Search among films with (100) faces for a given ionisation energy

Among 12 films with (100) faces, the search looks for an ionisation energy of 4.9 eV, within 0.2 eV. Each candidate is calculated in turn with AM05 in SIESTA. Before these calculations, each structure was relaxed with PBEsol. The band gap of each candidate, known from earlier calculations:

```
candidate          crystal structure                    film  band gap (eV)
HfTiO4(100)                  P-42_1m                   9.4 Å          2.934
InHO2(100)                    Pmn2_1                   9.9 Å          1.649
ZrHfO4(100)                     Cmmm                   6.8 Å          3.949
BaCaZr2O6(100)                  Imm2                   8.8 Å          3.537
AlGaInSb3(100)                  Imm2                   8.9 Å          0.736
SrZnAsF(100)                       –  8 Å, As at the surface          1.394
MgGeN2(100)                   Pna2_1                   5.5 Å          1.615
SiO2(100)                     rutile                  10.5 Å          4.475
GaIn2As3(100)                   Imm2                   6.3 Å          0.410
Sr2Zn2SbAsF2(100)                  –  8 Å, Sb at the surface          0.731
SiGe(100)                       C2/m        12.8 Å, H-capped          0.908
MgSiN2(100)                   Pna2_1                   7.9 Å          2.284
```

The choice is guided by earlier results for films with (100) faces: where the band gap is larger, the ionisation energy is mostly higher as well.

Calculated first, HfTiO4(100) has an ionisation energy of 7.3 eV. Too high, so next is SiGe(100), with its smaller band gap (0.908 eV). It comes out at 4.4 eV. The last two results, on a straight line, call for a band gap near 1.257 eV. SrZnAsF(100) comes closest with 1.394 eV and gives 3.3 eV. Against the rule of thumb, SrZnAsF(100) moved the result away from the target, so band gap alone does not decide. The search continues. To bring the value up, InHO2(100) follows, whose band gap of 1.649 eV is larger. Result: 6.4 eV. Joining the last two results by a straight line points to a band gap of about 1.526 eV. Among the rest, MgGeN2(100), at 1.615 eV, is closest. Its result is 4.7 eV. The match to 4.9 eV identifies this crystal as the one sought. Five runs were made in all.